The density of crystals of space group R3 that contain oxygen and the choice of a candidate

Calculations with PET-MAD-S 1.6 in UPET are made for one candidate after another, to find which of 12 crystals of space group R3 that contain oxygen has a density of 7.1 g/cm³ within 0.1 g/cm³. The mean atomic mass is already known for each candidate and is listed below.

| candidate | mean atomic mass (u) |
|---|---|
| MgCdGe2O6 | 37.80 |
| NaLiTaVO6 | 35.78 |
| NaLiTaNbO6 | 39.98 |
| Sc3AlO6 | 25.78 |
| ScGa2InO6 | 39.52 |
| MgCdW2O6 | 60.04 |
| Cd2SiGeO6 | 42.15 |
| GaIn3O6 | 51.02 |
| LuGa2InO6 | 52.52 |
| Y2GaInO6 | 45.83 |
| MgCdSn2O6 | 47.01 |
| Li2NbVO6 | 25.37 |

For crystals of space group R3 that contain oxygen, previous results indicate that the density is mostly higher where the mean atomic mass is higher. Candidates are chosen accordingly.

Starting with Li2NbVO6, the result is 4.2 g/cm³. The value lies below the target. The next candidate has a higher mean atomic mass: MgCdSn2O6, at 47.01 u, which gives 6.5 g/cm³. From a straight line through the last two points, a mean atomic mass of about 52.66 u is expected to meet the target. LuGa2InO6 comes closest at 52.52 u and gives 7.7 g/cm³. A straight line through the last two results puts the target at a mean atomic mass of about 49.77 u. Of the candidates left, GaIn3O6 comes nearest (51.02 u), and it gives 7.1 g/cm³. This matches the target of 7.1 g/cm³ within the tolerance, so the search is complete.